Crystals that contain selenium screened by volume per atom

This search looks among 12 crystals that contain selenium for a volume per atom of 25.09 Å³ within 0.20 Å³. Candidates are taken one by one, and each is calculated with r2SCAN in VASP. The following table lists the candidates together with their known mean atomic mass.

```
candidate      structure  mean atomic mass (u)
CdPb2Se3           P-3m1                 127.3
Cd6TeSe5              Cm                  99.7
Mg2CdHgSeS3         Amm2                  67.1
MgZnHg6Se2S6          Cm                 102.7
Y2Se3               Immm                  82.9
Cd2Hg5Se7            R3m                 127.2
Sn7PbTe4Se2S2         P1                 110.7
Pb3Te2Se            C2/m                 159.3
In4Cu2AsPSe4        C222                  84.0
Ge2Sb2Se5             Cm                  87.1
Sn2Pb2Se3S        I4/mmm                 115.1
In6TeSe2S12         I4/m                  64.7
```

We can use a trend from earlier results for crystals that contain selenium: those with a higher mean atomic mass mostly show a larger volume per atom. We start with CdPb2Se3, which gives 27.21 Å³. This is too high, so we move to a crystal with a lower mean atomic mass: Cd6TeSe5, with 99.7 u. It gives 29.92 Å³. This goes against the rule: Cd6TeSe5 is further from the target, not closer. The mean atomic mass evidently does not decide everything, and the search goes on. Because the last result is too high, the next choice is Mg2CdHgSeS3, a crystal with a lower mean atomic mass (67.1 u). It gives 24.96 Å³. This crystal therefore meets the target of 25.09 Å³, and the search is complete.